The pressure at which the lattice parameter c of Sn2Se3S (P3m1) reaches 11.263 Å within 0.050 Å is sought. It is determined by PBE+D3(BJ) calculations with GPAW. Only 0, 1.5, 3, 4.5 and 6 GPa are supported as settings for new runs.

Starting at 0 GPa, the result is 11.889 Å.

It is known that pressure usually shortens the lattice parameters. With the current value too high, 3 GPa was therefore chosen next, and 11.277 Å was obtained.

Since the target is reached within the tolerance, the search is complete.